From a set of 8 crystals of three elements, a crystal with a maximum zone-centre phonon frequency without LO shift of 794.4 cm⁻¹ (tolerance 20.0 cm⁻¹) is sought. The calculations are carried out with PET-MAD-S 1.6 in UPET, for one candidate at a time. Each candidate is listed below with its previously known mean atomic mass.

```
candidate,structure,mean atomic mass (u)
LaNbSi2,Pmn2_1,72.00
LiZrPb2,P4/nmm,128.14
Al4As3P,Amm2,45.46
Sc3In2N5,I4/mmm,43.45
Cs4RbF5,C2/m,71.21
Cd2HgF6,Immm,59.93
AgInTe2,R3m,119.47
InB2P3,P3m1,38.23
```

Previous results for crystals of three elements suggest that the maximum zone-centre phonon frequency without LO shift is mostly lower when the mean atomic mass is higher, and the candidates are chosen accordingly.

The search begins with LiZrPb2, for which the calculated maximum zone-centre phonon frequency without LO shift is 380.5 cm⁻¹. Too low. The search turns to Cd2HgF6, whose mean atomic mass of 59.93 u is lower, and finds 386.3 cm⁻¹. This lies below the target. With its lower mean atomic mass of 38.23 u, InB2P3 is calculated next and gives 807.5 cm⁻¹. With this result inside the tolerance, the crystal sought has been found after three runs.